The task: among 12 crystals of space group Cm, find one with a band gap of 3.029 eV, within 0.100 eV. Each candidate is calculated in turn with PBE in VASP.

Below is the mean nearest-neighbour distance of each candidate, taken from earlier calculations.

```
candidate   mean nearest-neighbour distance (Å)
CaZnO2                                   2.0517
SiGe4Sn3                                 2.5446
AlGa7As5P3                               2.4229
Hf5P2CN2                                 2.2911
ZrHf3O8                                  2.0029
Cd5Te2Se2S                               2.6773
Ta5NbN6                                  2.0915
MgCd6Te6Se                               2.8011
WMoPb4O10                                1.9977
YScB2N4                                  1.6678
NbW2Mo2                                  2.7393
CsAgH4SO5                                1.4749
```

The choice is guided by earlier results. In crystals of space group Cm, a larger mean nearest-neighbour distance mostly comes with a smaller band gap. We start with MgCd6Te6Se. The result is 0.706 eV. Below target, so the search turns to a smaller mean nearest-neighbour distance. Ta5NbN6 has 2.0915 Å and gives 0.000 eV. Ta5NbN6 did not follow the trend. Its result lies further from the target. Clearly mean nearest-neighbour distance is only part of the picture. The search goes on. With the last value too low, CsAgH4SO5 is taken next, as its mean nearest-neighbour distance (1.4749 Å) is smaller. The calculation yields 3.054 eV. Close enough. This is the crystal with a result near 3.029 eV, and no more candidates are needed.